### Target mean nearest-neighbour distance for InNi2Sn (Heusler): search over biaxial strain in the (001) plane

At which biaxial strain in the (001) plane does the mean nearest-neighbour distance of InNi2Sn (Heusler) reach 2.770 Å, within 0.001 Å? We answer this with PBE calculations in CP2K. The available runs cover -2, -1, 0, +1 and +2 % and no other settings.

The first run, at 0 %, gives 2.762 Å.

The current result is too low, and stretching a crystal usually moves its atoms apart. The search accordingly continues with +1 % and obtains 2.769 Å.

This is within the tolerance, so the search stops here.